# Matching the mean nearest-neighbour distance of Si5Sn7 (P3m1) to a target through the pressure

Question: which pressure gives Si5Sn7 (P3m1) a mean nearest-neighbour distance of 2.6134 Å, to within 0.0010 Å? Runs with SIESTA at the PBE level settle it. No setting other than 0, 0.5, 1 and 1.5 GPa can be run.

At 0 GPa, the starting value is 2.6375 Å. 1 GPa is run next, because the value is too high and pressure usually brings the atoms closer together. It gives 2.6211 Å. From a straight line through the last two runs, the estimate is 1.47 GPa. The run at 1.5 GPa, nearest to it, gives 2.6135 Å. That is within tolerance, so no further run is needed. The search took three runs.